## Screening crystals of three elements for a target mean nearest-neighbour distance

For 13 crystals of three elements I look for a mean nearest-neighbour distance of 2.671 Å, allowing 0.003 Å. The mean nearest-neighbour distance is calculated in LAMMPS with bond-order, one candidate after another. The mean atomic mass of each candidate is already known and is listed below.

```
candidate  structure  mean atomic mass (u)
Zn3CdTe4      P6_3mc                 102.4
Cd3Te2Se          Cm                 111.9
Cd3Te2Se        P3m1                 111.9
ZnCd4Te5        Imm2                 115.3
Cd3TeSe2        P3m1                 103.8
Cd2TeSe       Pmn2_1                 107.8
Cd8Te5Se3         Pm                 110.9
ZnCd3Te4       P-43m                 114.1
ZnCd2Te3       I-4m2                 112.2
Cd5Te4Se         I-4                 115.1
Cd4TeSe3        P3m1                 101.8
ZnCdTe2       Pmc2_1                 108.2
ZnCd2Te3      Cmc2_1                 112.2
```

Earlier results for crystals of three elements show that those with a higher mean atomic mass mostly have a larger mean nearest-neighbour distance, and I use this to guide the choice.

For Cd5Te4Se, the first candidate, the result is 2.719 Å.

The value exceeds the target. Next comes ZnCdTe2, with a lower mean atomic mass of 108.2 u, and it gives 2.665 Å.

The value falls short of the target. Next comes Cd8Te5Se3, with a higher mean atomic mass of 110.9 u, and it gives 2.685 Å.

The search ends without a match. From the results so far and the rule that guided the search, the wanted crystal should have a mean atomic mass between 108.2 u and 110.9 u, but none of the untried candidates falls in that range. The closest result was that of ZnCdTe2, at 2.665 Å.